Choice of the biaxial strain in the (0001) plane for a given mean nearest-neighbour distance of Sc2AlInO6 (R3)

We search for the biaxial strain in the (0001) plane that brings the mean nearest-neighbour distance of Sc2AlInO6 (R3) to 1.986 Å ± 0.001 Å. All runs use PET-OMAD-S in UPET 0.3.1. The choice of setting is limited to 0, +0.5, +1 and +1.5 %.

First run: 0 %, giving 1.976 Å. So far the value is too low. We know that stretching a crystal usually moves its atoms apart. The search therefore moves to +1 % and obtains 1.986 Å. The value 1.986 Å at +1 % meets the target of 1.986 Å. This took two runs.